Finding the biaxial strain in the (0001) plane that gives Ga6PN5 (P31m) a chosen band gap

This part searches for a value of the biaxial strain in the (0001) plane that brings the band gap of Ga6PN5 (P31m) to 1.27 eV. Results within 0.01 eV count as a match. The method is PBEsol, and the program is VASP. Results can be computed for 0, +0.5, +1 and +1.5 %, but not for any other setting.

A first run is made at 0 %. It gives 1.32 eV.
A value above the target at the end of the range leaves only one direction open. The run with +1 % comes next and gives 1.27 eV.
This result is within the tolerance of the target. The search ends here.